This search looks for the pressure at which W6Mo (C2/m) reaches a volume per atom of 15.476 Å³, within 0.030 Å³. I ran the calculations with PBEsol in Quantum ESPRESSO 7.5. In this setup, runs are possible only at 0, 3, 6 and 12 GPa.

At 0 GPa, the first result was 15.627 Å³. The value so far is too high. Since pressure lowers the volume per atom, I moved to 6 GPa, which gave 15.347 Å³.

From a straight line through the last two runs I expected the target near 3.2 GPa. The run at 3 GPa, the nearest setting, gave 15.484 Å³. The result lies within the tolerance of the target, so no further runs are needed.

Below I list the complete set of runs described so far, ordered as they were made.

| pressure (GPa) | volume per atom (Å³) |
|---|---|
| 0 | 15.627 |
| 6 | 15.347 |
| 3 | 15.484 |